Which of 11 crystals that contain aluminium has a bulk modulus of 81.86 GPa, within 5.00 GPa? We calculate the bulk modulus with PBEsol in the unnamed code, one candidate after another. For each candidate, the formation energy is already known from earlier calculations:

```
candidate       structure  formation energy (eV/atom)
Sc2AlGaN4             I-4                      −1.290
Al4Sb3As            Pm-3m                       0.009
Al4PN3               P3m1                      −1.011
AlCoCuRu             P4mm                      −0.074
Al4SbAs3            Pm-3m                      −0.116
Al4CoNiRu2         I4/mmm                      −0.649
La2ScAlO6            C2/m                      −3.487
Al2Co        antifluorite                      −0.279
AlAs            NiAs type                      −0.266
Al5Co2NiIr2          P2/m                      −0.742
TiNbAl12W2           Pmmm                      −0.282
```

The choice follows a trend from earlier results for crystals that contain aluminium: where the formation energy is higher, the bulk modulus is mostly lower. Our first calculation, for La2ScAlO6, gives a bulk modulus of 178.76 GPa. This is too high, so we turn to a crystal with a higher formation energy: Sc2AlGaN4, with −1.290 eV/atom, which gives 166.65 GPa. The value exceeds the target, so we move to Al4Sb3As, whose formation energy of 0.009 eV/atom is higher. It gives 72.03 GPa. A linear estimate from the last two results places the target near a formation energy of −0.126 eV/atom. The nearest remaining candidate is Al4SbAs3 (−0.116 eV/atom), which yields 81.34 GPa. This crystal is the one the search looks for, so it ends here.